The question was which of 14 films that contain barium came to an ionisation energy of 5.284 eV, within 0.100 eV. Candidates were calculated one after the other with PBE in VASP.

Values of band gap from earlier calculations, one per candidate:

| candidate | crystal structure | film | band gap (eV) |
|---|---|---|---|
| BaYbPBr(11-20) | R3m | 6.7 Å | 0.7 |
| BaSnS2(010) | P2_1/c | 6.2 Å | 2.0 |
| Ba2InBi(110) | Amm2 | 7.2 Å | 0.2 |
| BaO(110) | rock salt | 6.0 Å | 0.8 |
| BaPbSeS(11-20) | R3m | 6.8 Å | 1.2 |
| BaGa2As2(010) | P2_1/c | 10.1 Å | 0.6 |
| BaLaGaO4(100) | I4mm | 7.9 Å | 2.1 |
| Ba2SnO4(001) | I4/mmm | 13.4 Å | 2.3 |
| BaMg2Sb2(10-11) | P-3m1 | 14.9 Å | 0.8 |
| Ba2ZnMoO6(110) | Fm-3m | 5.8 Å | 2.1 |
| Ba2YNbO6(110) | Fm-3m | 12.0 Å | 2.5 |
| BaFe2P2O8(100) | P-1 | 4.0 Å | 0.8 |
| Ba2MnO3(001) | C2/c | 6.3 Å | 0.3 |
| Ba3ZnP2S(110) | P4/mmm | 13.2 Å | 0.4 |

Earlier results for films that contain barium showed that those with a larger band gap mostly had a higher ionisation energy. This guided the choice of candidates.

1. The first crystal calculated was Ba3ZnP2S(110), with a result of 3.322 eV.
2. Too low, so a crystal with a larger band gap was taken next: BaSnS2(010) (band gap 2.0 eV). It gave 3.937 eV.
3. To bring the value up toward the target, a larger band gap was tried: Ba2YNbO6(110), at 2.5 eV, which gave 5.221 eV.

Its result lay within the tolerance, so this was the crystal looked for. The search ended after three runs.